## Crystals of space group I4/mmm that contain chlorine with a given effective electron mass

The effective electron mass of 10 crystals of space group I4/mmm that contain chlorine is calculated one by one with PBEsol in VASP until one comes to 0.23 mₑ within 0.01 mₑ. Earlier calculations provide the band gap for all candidates, as shown here.

```
candidate,band gap (eV)
Cs2InAgCl2F4,2.036
Cs4NaLiSb2Cl12,1.030
Li2SnBr4Cl2,1.380
Rb2SnBr2Cl4,1.848
K2Na3Cl5,4.811
Ag5BrCl4,0.415
Cs2AgAuCl6,0.492
Mg3H2Cl4,3.708
Rb2SnBr4Cl2,1.340
Li3Cl2F,6.048
```

The candidates are crystals of space group I4/mmm that contain chlorine. Earlier results for crystals of space group I4/mmm that contain chlorine indicate that a larger band gap mostly comes with a larger effective electron mass, and this guides which candidate is tried.

1. The first candidate is Cs2InAgCl2F4, with an effective electron mass of 0.45 mₑ.
2. This is too high, so a crystal with a smaller band gap is next: Ag5BrCl4, with 0.415 eV. It gives 0.24 mₑ.

This matches the target of 0.23 mₑ within the tolerance, so the crystal is the one looked for.